Matching a required lattice parameter a within a set of crystals of space group Fm-3c

The task: among 8 crystals of space group Fm-3c, find one with a lattice parameter a of 13.75 Å, give or take 0.07 Å. Each candidate is calculated separately with PBEsol, using VASP. The table below gives the mean atomic mass of each candidate, which is known beforehand.

```
candidate  mean atomic mass (u)
NaCd13                      106
LiZn13                       61
KCd13                       107
CsCd13                      114
SrZn13                       67
NaZn13                       62
KZn13                        64
MgZn13                       62
```

Earlier results for crystals of space group Fm-3c show that those with a higher mean atomic mass mostly have a larger lattice parameter a. We use this to guide the choice. As a first try we take NaZn13. The calculated lattice parameter a is 12.04 Å. Being below the target, the result points to a higher mean atomic mass. For KCd13 (mean atomic mass 107 u), the calculation gave 13.71 Å. That matches the target of 13.75 Å, so the search ends with this crystal.